## Target minimum direct gap of LaGaO3 (Imma) and the corresponding biaxial strain in the (010) plane

The task is to find the biaxial strain in the (010) plane at which the minimum direct gap of LaGaO3 (Imma) reaches 3.51 eV, to within 0.01 eV. Calculations with PBE in CP2K are used to answer it. Structural relaxation was carried out separately, with PBEsol, prior to these calculations. For this study, calculations are possible at -0.75, 0, +0.75 and +1.5 % and at no other setting.

The first run, at 0 %, gives 3.60 eV. The result exceeds the target, but one run cannot show the trend. A second run at +0.75 % gives 3.56 eV. A straight line through the last two runs suggests +1.69 %. The nearest setting that can be used is +1.5 %, giving 3.51 eV. This meets the target of 3.51 eV within tolerance. The search is complete after three runs.

All calculations referred to above are set out below in the order performed.

| strain (%) | minimum direct gap (eV) |
|---|---|
| 0 | 3.60 |
| 0.75 | 3.56 |
| 1.5 | 3.51 |